# Finding the pressure at which HfO2 (P2_1/c) reaches a target band gap

We sought the pressure at which the band gap of HfO2 (P2_1/c) reaches 4.47 eV, within 0.03 eV, using PBE calculations in SIESTA 5.4.2. Within this study, runs can be made at 0, 3, 6 and 12 GPa and at no other setting.

A first calculation at 0 GPa results in 3.95 eV. 6 GPa was tried next, because the first run, made at the end of the range of settings, gave a value that was too low and left candidates on one side only. It gave 4.06 eV. The last step went in the right direction but not far enough, so we continued to 12 GPa, which gives 4.49 eV. Since this result is within the tolerance, no further runs were needed. In total, the search took three runs.